Working out the strain along [001] under uniaxial stress needed for a given mean nearest-neighbour distance in W2Si3Ge (I4_1md)

The question was at which strain along [001] under uniaxial stress the mean nearest-neighbour distance of W2Si3Ge (I4_1md) would reach 2.6234 Å, within 0.0010 Å, and we answered it with MACE-MPA-0 calculations in MACE 0.3.16. Only the settings -1, 0, +1 and +2 % are admissible for the calculations.

We opened with a run at 0 %. It returned 2.6137 Å. At this point the value was too low. We knew that stretching a crystal usually moves its atoms apart, so we moved to +1 %, which gave 2.6208 Å. The direction was right, but we had not gone far enough. We continued to +2 %, which came out at 2.6236 Å. This was close enough to 2.6234 Å, so no further runs were needed. Interpolating between the runs, we found that exactly 2.6234 Å would have been reached at about +1.93 %.